Question: for which thickness of a film with (001) faces is the minimum direct gap of CaSe (rock salt) equal to 2.378 eV, within 0.010 eV? I settle it with calculations at the PBE+D3 level in CP2K 2026.2. The settings available to me are 5.9, 8.8, 11.8 and 14.7 Å, and nothing in between.

At 14.7 Å I obtain 2.340 eV. I began with the setting at the end of the range. The value there is too low, so the remaining candidates all lie on one side, and I continue with 11.8 Å, which gives 2.383 eV. This satisfies the tolerance, so no further run is needed.